Which of 14 crystals of space group P6/mmm has a volume per atom of 29.4 Å³, within 0.7 Å³? We calculate the volume per atom one candidate at a time with PET-OMat-S in UPET 0.3.1.

Each candidate comes with a known mean atomic mass, listed below.

```
candidate  mean atomic mass (u)
BaGa2                     92.26
CaGa2                     59.84
LuIr3B2                  128.88
PrNi2Si3                  57.09
NaRu3Si2                  63.73
LaYGe4                    86.39
HfCo6Ge6                  74.45
Mg2CrB6                   18.39
LiC6                      11.29
BaSi2                     64.50
MgMn6Sn6                  82.01
IrSn                     155.47
CaTiCo10                  56.44
HfB2                      66.70
```

To choose candidates, we use a trend from earlier results: among crystals of space group P6/mmm, a higher mean atomic mass mostly comes with a larger volume per atom.

CaGa2 comes first. Its volume per atom is 22.3 Å³.

That is too low, so we take a crystal with a higher mean atomic mass: BaGa2, with 92.26 u. It gives 29.5 Å³.

This meets the target 29.4 Å³, so this crystal is the one we look for. The search ends after two runs.